Calculations with r2SCAN+D4 in the unnamed code serve to locate the biaxial strain in the (001) plane at which BiBrO (Pnma) reaches an electronic permittivity of 5.598, within 0.008. Relaxation of the crystal structures had been done beforehand with r2SCAN. The available settings were limited to 0, +0.75, +1.5 and +2.25 %.

Starting at +1.5 %, the calculation gives 5.646.

Since the value is above the target and a single run gives no direction, a second run follows at +0.75 %, giving 5.697.

Linear estimation from the last two runs gives about +2.21 %. At +2.25 %, the closest setting available, the result is 5.594.

With this value inside the tolerance, the search stops after three runs.